The aim is to establish, by r2SCAN calculations in the unnamed plane-wave code, the biaxial strain in the (001) plane at which the volume per atom of Zn3TeS2 (I-4m2) equals 21.74 Å³ to within 0.04 Å³. Only the settings -4.5, -3, -1.5 and 0 % are available for calculation.

Starting at 0 %, the value obtained is 22.34 Å³. The value so far is too high. Since stretching a crystal usually gives it more volume, the next setting is -1.5 %, on the side this indicates. It gives 22.06 Å³.

On a linear estimate the target lies at roughly -3.2 %, so the next run was at -3 %. It gives 21.76 Å³. The result is within tolerance of the target of 21.74 Å³, and the search closes here.